Candidates from a set of 14 crystals that contain germanium are calculated in turn, with mBJ in VASP, until one has an effective electron mass within 0.02 mₑ of 0.41 mₑ. The geometries come from an earlier relaxation with PBE.

The minimum direct gap of each candidate is known from earlier calculations and is listed below.

```
candidate           minimum direct gap (eV)
Mg4SiGe3N8 (P1)                        3.87
Mg2ZrGeO6 (R3)                         5.55
Zr2HfGeO8 (Pmm2)                       2.24
Mg2SiGeO6 (Cm)                         4.94
HfGeO4 (P-4m2)                         2.51
GeSe (R3m)                             0.67
Si2GeO6 (C2)                           7.04
GeTe (R3m)                             0.80
SiGeSn2O8 (C2/m)                       2.69
SiGeSn2O8 (Pmmm)                       2.52
ZrHf2GeO8 (Amm2)                       3.89
Si3Ge3N8 (P-6)                         4.15
ZrTiGe2O6 (P4/mmm)                     2.49
Si4GeC5 (R3m)                          4.30
```

Previous results for crystals that contain germanium relate the two properties. Those with a larger minimum direct gap mostly have a larger effective electron mass, and this directs the choice.

Starting with Mg2SiGeO6, the result is 0.47 mₑ. A value above the target calls for a smaller minimum direct gap. The choice is Si4GeC5, whose minimum direct gap is 4.30 eV, and its result is 0.40 mₑ. This is the crystal sought. The search ends after two runs.